This brief searches 16 films that contain aluminium for an ionisation energy of 4.490 eV within 0.060 eV. Candidates are calculated one by one with PBEsol in the unnamed code. Below is the mean nearest-neighbour distance of each candidate, taken from earlier calculations.

```
candidate           crystal structure                     film  mean nearest-neighbour distance (Å)
AlGa4Bi5(100)                    Imm2                    4.5 Å                                 2.71
Al7Sb2As5(110)                      –  14 Å, Sb at the surface                                 2.46
AlGa2Sb3(110)                  C222_1                   11.6 Å                                 2.67
AlGa2InO6(100)                      –  13 Å, Al at the surface                                 1.88
Al2Ga3SbP4(11-20)                 R3m                    3.9 Å                                 2.32
AlGa4SbAs4(010)                    Cm                    8.2 Å                                 2.46
Mg2AlAgS4(100)                  I-42m                    5.7 Å                                 2.26
AlGaInP3(110)                  C222_1                    5.3 Å                                 2.36
SrAlGaSe4(101)                 P4/nbm                    4.8 Å                                 2.48
Al2CuAsSe2(100)                 I-4m2                    3.9 Å                                 2.38
Al2GaInP4(11-20)                  R3m                    5.9 Å                                 2.36
GaAlN2(11-20)                     R3m                    6.3 Å                                 1.84
AlInP2(11-20)                    P3m1                   14.0 Å                                 2.40
LiAlO2(001)                  P4_12_12                    4.7 Å                                 1.73
AlBiO3(11-20)                     R-3                    7.6 Å                                 1.92
Al2GaIn2As5(11-20)                R3m                    4.1 Å                                 2.46
```

In films that contain aluminium, as earlier results show, a lower ionisation energy mostly accompanies a larger mean nearest-neighbour distance. The search uses this as a guide.

Candidate one is AlGa4SbAs4(010): 4.943 eV. That is too high. The next candidate has a larger mean nearest-neighbour distance: AlGa2Sb3(110) (2.67 Å), which gives 4.600 eV. Above target. Next is AlGa4Bi5(100), whose mean nearest-neighbour distance is larger, at 2.71 Å. It returns 4.452 eV. That matches the target of 4.490 eV within the tolerance, so this is the crystal looked for, found after three runs.